Candidates: 10 crystals that contain arsenic. The band gap of each is calculated in turn with revPBE in Elk until one reaches 0.342 eV within 0.050 eV. The geometries used here come from an earlier relaxation with PBEsol. For guidance, the already known mean atomic mass of the candidates is tabulated below.

| candidate | structure | mean atomic mass (u) |
|---|---|---|
| GaInAs2 | P-4m2 | 83.60 |
| Al2SbAs | P-4m2 | 62.66 |
| AlGa3As2P2 | P-4m2 | 55.99 |
| TaWMoAs3 | P3m1 | 114.25 |
| SrCd2As2 | P-3m1 | 92.46 |
| In2AsP | P-4m2 | 83.88 |
| BAs | zinc blende | 42.87 |
| Ga2AsP | P-4m2 | 61.34 |
| AlGa3Sb2As2 | P-4m2 | 78.69 |
| Ga4SbAs3 | Amm2 | 78.18 |

Within crystals that contain arsenic, earlier results link a higher mean atomic mass to a smaller band gap in most cases. The selection relies on this.

Candidate 1: TaWMoAs3. Result: 0.000 eV. The last value is too low. Moving to a lower mean atomic mass, the next candidate is SrCd2As2, with 92.46 u. It gives 0.361 eV. The target of 0.342 eV is met by this crystal, and the search stops here.